# Finding the share of Zn replaced by Cd at which Mg4Zn3O7 (C2/m) reaches a target formation energy

The aim of this part is to find the share of Zn replaced by Cd at which the formation energy of Mg4Zn3O7 (C2/m) reaches -2.1455 eV/atom, to within 0.0100 eV/atom, using r2SCAN calculations in the unnamed plane-wave code. Only the settings 0, 33.3, 66.7 and 100 % were available for the runs.

A first run was made at 66.7 % and gave -2.1986 eV/atom.
This is too low, and one run alone does not show which way to go, so a second run was made at 100 %, which gives -2.1476 eV/atom.
This meets the target of -2.1455 eV/atom within the tolerance, which brought the search to an end.